To find the strain along [1-100] under uniaxial stress at which GaSe (R3m) has a transverse strain of 0.204 % (within 0.050 %), I ran a series of r2SCAN+D3(BJ) calculations in the unnamed plane-wave code. Runs are possible at -2, -1, +1 and +2 % and at no other settings.

At −2 %, the calculation gives 0.471 %. At this point the result is too high. It is known that a crystal that is stretched in one direction usually shrinks across it, so the search moves to −1 %. This gives 0.239 %. This lies within the tolerance, so the search ends here.